An electron affinity of 1.24 eV, to within 0.20 eV, is the aim of a search among 10 films with (100) faces. Candidates are calculated one at a time with PBE0@PBE in GPAW 26.7.0. Structures relaxed previously with LDA were used for these calculations.

The table below lists the band gap of the candidates as known from earlier calculations.

| candidate | crystal structure | film | band gap (eV) |
|---|---|---|---|
| HfO2(100) | P4_2/nmc | 3.5 Å | 6.4 |
| ZrHfO4(100) | Pmmn | 7.1 Å | 6.1 |
| HfGeO4(100) | Cmmm | 9.7 Å | 3.3 |
| Li2Bi2Se3S(100) | Imm2 | 8.4 Å | 1.8 |
| InHO2(100) | Pmn2_1 | 9.8 Å | 4.3 |
| ZnO(100) | P4_2/mnm | 8.3 Å | 3.7 |
| AlGaO3(100) | C2/m | 11.5 Å | 5.9 |
| IrSbS(100) | Pmn2_1 | 3.8 Å | 1.4 |
| LiAgS(100) | Cmcm | 4.5 Å | 4.1 |
| ZnHgF4(100) | Cmmm | 14.0 Å | 4.3 |

For films with (100) faces, a larger band gap has mostly been found together with a smaller electron affinity. The next candidate is chosen on this basis. For InHO2(100), taken first, the electron affinity is found to be 3.88 eV. Too high a value is obtained, so the search moves to a larger band gap. For HfO2(100), with 6.4 eV, the result is 1.14 eV. The crystal sought is thus found after two runs.